We look for a crystal among 15 crystals of space group Pmm2 that contain silver whose transverse speed of sound is 2.25 km/s, to within 0.05 km/s. Each candidate is calculated in turn, using PET-OMat-S in UPET. Earlier calculations provide one volume per atom per candidate. The table lists these values.

```
candidate,volume per atom (Å³)
Nb3AlAgMo3,16.84
Co3Ag3Sn2,16.32
In3Cu3AgSn,19.31
Cu2AgIr,14.23
Fe3CoAg4Pt4,15.17
Zn3Ag3Sn2,19.55
CuAgSnBi,23.06
AgIrW2,15.70
Ag2AuRu,16.71
NiCuAgSn,15.48
Cu4Ag3Rh,14.38
TiAlAg6,17.19
FeAg3,16.54
Co2NiAg,12.65
CoCuAg2,14.77
```

Among crystals of space group Pmm2 that contain silver, a larger volume per atom mostly goes with a lower transverse speed of sound. The search uses this rule to choose the next candidate. The calculation for Zn3Ag3Sn2 comes first. It yields 1.10 km/s. The value is below the target. The next candidate needs a smaller volume per atom. Cu2AgIr has 14.23 Å³ and gives 2.01 km/s. A straight line through the last two results puts the target at a volume per atom of about 12.83 Å³. Of the crystals left, Co2NiAg comes nearest with 12.65 Å³, and it gives 2.27 km/s. The tolerance is met by this crystal. The search took three runs in total.